### A search over biaxial strain in its plane for the wanted ionisation energy of Sc2PICl2 (single layer)

Which biaxial strain in its plane brings the ionisation energy of Sc2PICl2 (single layer) to 4.79 eV? We accept anything within 0.02 eV. To find out, we run PBEsol in VASP. There are runs at -3, -1.5, 0, +1.5 and +3 %. Those are the only settings we can use.

The first run is at 0 %. It gives 4.68 eV. The result is too low. We need a second point to see the trend. At -1.5 % we get 4.57 eV. Use the last two points for a linear estimate. That gives about +1.5 %. The available setting nearest to it is +1.5 %, with 4.79 eV. This is close enough to 4.79 eV. We are done, after three runs.